Problem: find the biaxial strain in the (0001) plane for which the density of WS2 (P6_3/mmc) is 7.787 g/cm³, within 0.020 g/cm³. Method: calculations with PBE+D3(BJ), carried out in GPAW. Keep in mind that the crystal can be computed at -0.8, 0, +0.8 and +1.6 % only.

The search begins with a run at 0 %, which gives 7.888 g/cm³.

The value so far is too high. Since stretching a crystal usually lowers its density, the next setting to try is +0.8 %, which gives 7.786 g/cm³. The search is therefore complete after two runs, with the result within the tolerance.